Out of 11 crystals that contain bismuth, I wanted one whose band gap came to 2.646 eV within 0.200 eV. I ran HSE06 calculations in VASP 6.6.1, one candidate after another. All structures had been relaxed with PBEsol first, and the calculations here were done on those.

Each candidate's mean atomic mass was known in advance and is given here.

| candidate | mean atomic mass (u) |
|---|---|
| VPb2BiO6 (P4/mmm) | 77.03 |
| Sn2Pb4Bi2O13 (Imm2) | 80.58 |
| LaSc2BiO6 (R3) | 53.38 |
| Ge3Bi2Te3Se3 (C2/m) | 114.14 |
| GaInBi2 (P-4m2) | 150.63 |
| Cs2CuBiF6 (Fm-3m) | 65.23 |
| TaBiTe4 (R-3m) | 150.05 |
| BiAsO4 (I4_1/a) | 57.98 |
| RbK2BiCl6 (Fm-3m) | 58.53 |
| BiSbTe2Se (C2) | 132.98 |
| LiSnBi (half-Heusler) | 111.54 |

Earlier results for crystals that contain bismuth showed that those with a higher mean atomic mass mostly had a smaller band gap, so I used that to guide the choice.

First I calculated BiSbTe2Se. Its band gap was 0.335 eV.

The result was below the target, so the next candidate needed a lower mean atomic mass. I chose Sn2Pb4Bi2O13 (80.58 u), which gave 1.960 eV.

Joining the last two results with a straight line gave about 58.46 u for the mean atomic mass needed. I picked RbK2BiCl6 (58.53 u), the nearest one left, and got 4.781 eV.

A linear estimate from the previous two results put the target at a mean atomic mass near 75.22 u. Next was VPb2BiO6, whose mean atomic mass of 77.03 u was the closest left, and it came out at 0.000 eV.

From a linear estimate based on the last two results, the target corresponded to a mean atomic mass of roughly 66.79 u. The closest remaining candidate was Cs2CuBiF6, at 65.23 u, which gave 2.702 eV.

That matched the target of 2.646 eV within the tolerance, which made this crystal the answer.